### Selecting a crystal from films that contain silver by its surface energy

The aim is to find which of 13 films that contain silver has a surface energy of 0.57 J/m², within 0.03 J/m². The surface energy is calculated for one candidate at a time, with MACE-MPA-0+D3(BJ) in MACE. The candidates are listed below together with their mean nearest-neighbour distance. Each value is taken from earlier calculations.

```
candidate,crystal structure,film,mean nearest-neighbour distance (Å)
Ag2Se(100),P2_12_12_1,9.0 Å,2.581
AgP2(001),P2_1/c,3.6 Å,2.249
InAgS2(110),I-42d,6.2 Å,2.448
Ag2O(111),Pn-3m,5.4 Å,2.088
NaAgO(110),I4/mmm,19.9 Å,2.162
RbHfAgTe3(001),P2_1/m,10.0 Å,2.934
LaAgO2(11-20),P6_3/mmc,9.6 Å,2.130
Ag2O3(010),Fdd2,9.6 Å,2.017
NaSc2AgO4(010),C2/m,4.8 Å,2.089
AgCl(001),rock salt,8.4 Å,2.749
In2Ag3BiO6(010),C2/m,15.3 Å,2.124
InCdAgSe3(010),Cm,6.4 Å,2.575
AgBiS2(11-20),R-3m,4.0 Å,2.541
```

Among films that contain silver, a larger mean nearest-neighbour distance mostly goes with a lower surface energy, as earlier results show. The search uses this to choose the next candidate. Ag2O3(010) is calculated first. The result is 1.08 J/m². The result is above the target. The next candidate, InAgS2(110), has a larger mean nearest-neighbour distance of 2.448 Å and gives 0.58 J/m². The target was 0.57 J/m², and this result lies within the tolerance. This crystal is therefore the one that was sought.